Search over share of Al replaced by Ga for a target volume per atom in RbAlO2 (Fd-3m)

This search fixes the share of Al replaced by Ga for which RbAlO2 (Fd-3m) reaches a volume per atom of 16.441 Å³, give or take 0.090 Å³. Calculations: PBEsol, VASP 6.6.1. The setup allows runs at 0, 25, 50, 75 and 100 % and at no other settings.

We begin with 50 %, which yields 17.182 Å³. Above target, direction unknown. Second run at 100 %: 18.197 Å³.

From the last two runs a straight line gives roughly 13 %. We take 25 % as the nearest setting. Result: 16.718 Å³. A straight line through the last two runs reaches the target at about 11 %. The nearest available setting is 0 %, and it gives 16.265 Å³. Between the neighbouring settings 0 % and 25 %, the result passes 16.441 Å³, but neither run lands within the tolerance. The closest setting is 0 % with 16.265 Å³. A linear estimate places the target at roughly 10 %.